The question is at which strain along [100] under uniaxial stress the volume per atom of Ba2ZrTiO6 (Pmm2) reaches 13.96 Å³, within 0.01 Å³. Calculations with PBEsol in VASP provide the answer. Only the settings -1.6, -0.8, 0, +0.8 and +1.6 % can be examined, as the runs are restricted to these values.

The value obtained at -0.8 %, the starting point, is 13.79 Å³. It is known that stretching a crystal usually gives it more volume. As the result so far was too low, the search continued with +0.8 %, yielding 13.90 Å³. Drawing a straight line through the last two points suggests a setting of about +1.67 %. The calculation at +1.6 %, the nearest possible value, gives 13.96 Å³. This is close enough to the target of 13.96 Å³, and the search ended after three runs.